Question: at which biaxial strain in the (10-10) plane does the strain normal to the plane of ScInN2 (R-3m) reach 1.21 %, within 0.10 %? Calculations with PBE in Quantum ESPRESSO 7.5 answer it. Runs are possible only at -2, -1, +1 and +2 %.

At +2 %, the first result is -1.15 %. Because a crystal that is stretched in a plane usually gets thinner across it, a value that is too low calls for a step toward +1 %. That run yields -0.58 %. The last two runs, joined by a straight line, point to about -2.1 %. The next run, at -2 %, the nearest available setting, gives 1.20 %. The result is close enough to the target of 1.21 %. The search stops here.